This search looks for the share of Zn replaced by Mg that gives ZnSiN2 (Pna2_1) a lattice parameter c of 5.065 Å, within 0.003 Å. All runs use MACE-MPA-0 in MACE 0.3.16. Calculations can be done for 0, 25, 50, 75 and 100 % and for no other settings.

The search starts at 0 %, which gives 5.076 Å. An extreme setting was used for the first run. The value it gave was too high. The search can only move one way from there. 50 % came next. It gave 5.053 Å. A straight line through the last two runs reaches the target at about 24 %. The nearest available setting is 25 %. It gives 5.066 Å. The target was 5.065 Å. This result is within the tolerance. No further runs are needed.